The question is at which biaxial strain in the (001) plane the density of GaN (zinc blende) reaches 6.086 g/cm³, within 0.010 g/cm³. I answer it with PBE+D3(BJ)-ATM calculations in the unnamed code. The protocol allows runs at -2.4, -1.2, 0, +1.2 and +2.4 % and at no other settings.

At 0 %, the first calculation yields 6.015 g/cm³. The last run left the value too low. Given that stretching a crystal usually lowers its density, the next setting should be −1.2 %. With it I get 6.085 g/cm³. This is close enough to 6.086 g/cm³, so no further run is needed.